We look for the thickness of a film with (100) faces at which CuSbS2 (Pnma) has an electron affinity of 4.844 eV, within 0.006 eV. All runs use PBEsol in the unnamed plane-wave code. Calculations can be run at 6, 9, 12 and 15 Å and at no other settings.

The first run, at 6 Å, gives 4.762 eV.

Result of the first run: too low, at the end of the range of settings. The search therefore continues on the one remaining side, with 9 Å, which gives 4.812 eV.

The change went the right way but not far enough. Moving on to 15 Å gives 4.881 eV.

Between 9 Å and 15 Å lies the target, so we run at 12 Å. It gives 4.843 eV.

That lies within tolerance of the target of 4.844 eV. The search ends after four runs.